The question is at which pressure the lattice parameter c of Ru (hcp) reaches 4.223 Å, within 0.003 Å. We answer it with PBEsol calculations in the unnamed code. The settings we can actually compute are 0, 4, 8, 12 and 16 GPa, and no others.

The first calculation is at 0 GPa, and it gives 4.251 Å. We are too high at the moment. We know that pressure usually shortens the lattice parameters. That points to 8 GPa, which gives 4.223 Å. That is within the tolerance, so the search stops here.